## Volume per atom of CsKSnCl6 (F-43m) as a function of strain along [001] under uniaxial stress

The aim is to find the strain along [001] under uniaxial stress for which CsKSnCl6 (F-43m) has a volume per atom of 32.32 Å³, with a tolerance of 0.01 Å³. Each run is a calculation with PBE in ABINIT. Results can be looked up for the settings -2.4, -1.6, -0.8 and 0 %, but not for any intermediate setting.

Starting at -2.4 %, we obtain 32.07 Å³.

At this point the result is too low. It is known that stretching a crystal usually gives it more volume. The search therefore continues with -0.8 %, and the value becomes 32.23 Å³.

Drawing a straight line through the last two results, we expect the target at about +0.10 %. The run at 0 %, the nearest setting we can use, gives 32.32 Å³.

This is within the tolerance, so the search stops here.